This section determines, by LDA calculations in FLEUR, the biaxial strain in the (0001) plane for which the band gap of AlBN2 (P3m1) is 3.70 eV, within 0.03 eV. Structural relaxation preceded these calculations and was performed with PBEsol. The admissible settings for a run are limited to -2.4, -1.6, -0.8 and 0 %.

The initial run is made at -1.6 % and gives 3.78 eV. The value lies above the target. To establish the direction, a second run is made at 0 %, with the result 4.03 eV.

A straight line through the last two runs reaches the target at about -2.11 %. The nearest available setting, -2.4 %, gives 3.64 eV. No available setting met the tolerance. The target of 3.70 eV lies between the results for the neighbouring settings -2.4 % and -1.6 %, but neither falls within the tolerance. The closer of the two is -2.4 %, with 3.64 eV. Linear interpolation between the two results places the target at about -2.06 %.